Locating a target gap between filled and empty levels among titanium-doped crystals

This search covers 8 titanium-doped crystals, and the aim is a gap between filled and empty levels of 1.0 eV within 0.1 eV. Candidates are calculated one by one with r2SCAN+D3(BJ) in VASP 6.6.1. From earlier calculations, the distances to the site's neighbours of the candidates are as follows.

| candidate | crystal structure | defect | mean distance to neighbours (Å) |
|---|---|---|---|
| HfSnS4 | P-3m1 | Ti-doped, cell of 24 atoms | 2.46 |
| Sb2Te2Se | R3m | Ti-doped, cell of 35 atoms | 2.76 |
| Zr2HfSe6 | P-31m | Ti-doped, cell of 27 atoms | 2.59 |
| BiSb3Te5Se | R3m | Ti-doped, cell of 30 atoms | 2.87 |
| ZrSe2 | CdI2 type | Ti-doped, cell of 27 atoms | 2.59 |
| Zr2HfS6 | P-3m1 | Ti-doped, cell of 36 atoms | 2.47 |
| Sb2Se3 | Pnma | Ti-doped, cell of 40 atoms | 2.64 |
| ZrSnSe4 | P-3m1 | Ti-doped, cell of 24 atoms | 2.60 |

For titanium-doped crystals, earlier results point to a link: a larger distance to the site's neighbours usually comes with a smaller gap between filled and empty levels. The search uses this as a guide.

First in line is Ti-doped ZrSe2, whose gap between filled and empty levels is 0.5 eV. The value lies below the target, so the search turns to a smaller distance to the site's neighbours and takes Ti-doped HfSnS4, at 2.46 Å. This gives 1.0 eV. Thus the crystal being looked for is found after two runs.